Here there are 15 crystals of three elements, and the goal is the one whose mean nearest-neighbour distance comes to 2.2681 Å, within 0.0400 Å. Each candidate is calculated separately with r2SCAN, using VASP. Each candidate's mean atomic mass is already available, as listed here:

| candidate | structure | mean atomic mass (u) |
|---|---|---|
| ZrV3N4 | Pm-3m | 37.5 |
| InB3N4 | P3m1 | 25.4 |
| Hf3WO8 | P2/m | 70.6 |
| Li2SnTe3 | Imm2 | 85.9 |
| Zr3CN | R-3 | 59.9 |
| TaNbTe8 | P422 | 129.5 |
| Cs2PdC2 | P-3m1 | 79.3 |
| MgTiO3 | R3m | 24.0 |
| ScInN2 | R3m | 46.9 |
| HfVO4 | Pmc2_1 | 48.9 |
| TaPtSi2 | P4/mmm | 108.0 |
| YAgGe | P-62m | 89.8 |
| Al4P3N | P-43m | 26.9 |
| Tl3SbBr6 | Fm-3m | 121.4 |
| TaNbO5 | I4mm | 50.6 |

Among earlier results for crystals of three elements, those with a higher mean atomic mass mostly have a larger mean nearest-neighbour distance, so that is what guides the choice here. The first calculation is for MgTiO3, and the result is 1.8711 Å. The value is too low. The next choice is therefore TaNbO5, which has a higher mean atomic mass of 50.6 u, and its result is 1.9054 Å. Since that is too low, Cs2PdC2, with a higher mean atomic mass of 79.3 u, is next. Result: 2.2392 Å. That matches the target of 2.2681 Å, so this is the crystal the search was after.